Screening films with (10-10) faces for a target surface energy

The question was which of 12 films with (10-10) faces had a surface energy of 0.53 J/m², within 0.09 J/m². I calculated the surface energy for one candidate at a time with PBEsol in Quantum ESPRESSO 7.5.

Values of mean nearest-neighbour distance for all candidates were available from earlier calculations, as follows:

\begin{tabular}{lrrr}
\hline
candidate & crystal structure & film & mean nearest-neighbour distance (Å) \\
\hline
RhAgO2(10-10) & P6\_3/mmc & 10.6 Å & 2.0253 \\
CrTe(10-10) & NiAs type & 10.5 Å & 2.7718 \\
Sn3Se2S(10-10) & P-3m1 & 3.6 Å & 2.6461 \\
NiPd(10-10) & R-3m & 3.8 Å & 2.4532 \\
BaCl2(10-10) & P-62m & 6.9 Å & 2.9802 \\
MnFeTe2(10-10) & P-3m1 & 7.0 Å & 2.5370 \\
ZrRuAs(10-10) & P-62m & 11.3 Å & 2.5706 \\
AlGa3In2N6(10-10) & P31m & 14.8 Å & 1.9361 \\
HfTiN2(10-10) & P-3m1 & 6.2 Å & 2.0233 \\
Ti2NbN3(10-10) & P-3m1 & 10.4 Å & 2.0220 \\
AuPd(10-10) & R-3m & 4.1 Å & 2.7010 \\
RhPb(10-10) & P6/mmm & 11.4 Å & 2.7268 \\
\hline
\end{tabular}

I relied on a trend seen in earlier results for films with (10-10) faces: a larger mean nearest-neighbour distance mostly came with a lower surface energy.

1. I started with RhAgO2(10-10), which gave 1.15 J/m².
2. Too high, so I moved to a larger mean nearest-neighbour distance and tried NiPd(10-10), whose mean nearest-neighbour distance is 2.4532 Å. The result was 2.09 J/m².
3. The step to NiPd(10-10) led away from the target, against expectation, so the mean nearest-neighbour distance did not tell the whole story. The search continued. Since the value was too high, I went for CrTe(10-10), with a larger mean nearest-neighbour distance of 2.7718 Å. It came out at 0.59 J/m².

Since that was close enough to 0.53 J/m², this crystal was the one sought.